# NaBr (rock salt): adjusting strain along [001] under uniaxial stress to reach a given mean nearest-neighbour distance

Using CP2K at the PBE level, we searched for the strain along [001] under uniaxial stress giving NaBr (rock salt) a mean nearest-neighbour distance of 3.0275 Å, within 0.0010 Å. Calculations can only be run at the following settings: 0, +1, +2 and +3 %.

The first run, at +1 %, gives 3.0295 Å.

The value lies above the target, so a second point at +3 % was calculated to fix the direction. It gives 3.0201 Å.

Since +1 % and +3 % bracket the target, the next run is at +2 %, which gives 3.0247 Å.

No available setting hits 3.0275 Å closely enough. It sits between the values for the neighbouring settings +1 % and +2 %, with +1 % the closer at 3.0295 Å. A linear estimate between the two reaches the target at about +1.4 %.